Question: which of 11 sheets that contain oxygen reaches an ionisation energy of 5.04 eV, within 0.10 eV? I answer it one calculation at a time, with LDA in CP2K 2026.2.

Known band gaps of the candidates, from earlier calculations:

```
candidate          form  band gap (eV)
BiClO          2 layers          2.405
Tl2O           4 layers          0.561
SnO2       single layer          2.763
PbO            2 layers          2.260
SnO            3 layers          0.287
MgSnO2     single layer          1.966
Si2CO2         2 layers          2.695
LaBiS2O    single layer          0.751
GeO        single layer          2.097
BiBrO      single layer          2.243
CdMoSeO6   single layer          3.119
```

Earlier results for sheets that contain oxygen show that those with a larger band gap mostly have a higher ionisation energy. I use this to choose candidates.

First candidate: BiClO. Result: 7.74 eV.

That is above the target. Next is LaBiS2O, with a smaller band gap of 0.751 eV. Result: 5.38 eV.

Linear estimate: the target lies near a band gap of 0.513 eV. The closest remaining candidate is Tl2O (0.561 eV), which gives 4.97 eV.

This is the crystal I was looking for.